**Setting the electron affinity of ZnCdO2 (P3m1) by adjusting the thickness of a film with (11-20) faces**

Here I determine the thickness of a film with (11-20) faces at which ZnCdO2 (P3m1) reaches an electron affinity of 5.06 eV, within 0.02 eV, by calculation with LDA in SIESTA. The structures used here had already been relaxed with PBEsol. I can only carry out calculations at 5.1, 6.8, 8.4 and 10.1 Å and at no other setting.

A first run at 5.1 Å yields 4.73 eV. Starting from the extreme setting gave a value that is too low, so I move inward to 6.8 Å. The result is 5.01 eV. The result improved but is not there yet, so I continue in the same direction to 8.4 Å, finding 5.07 eV. I am now within the tolerance of the target and stop after three runs.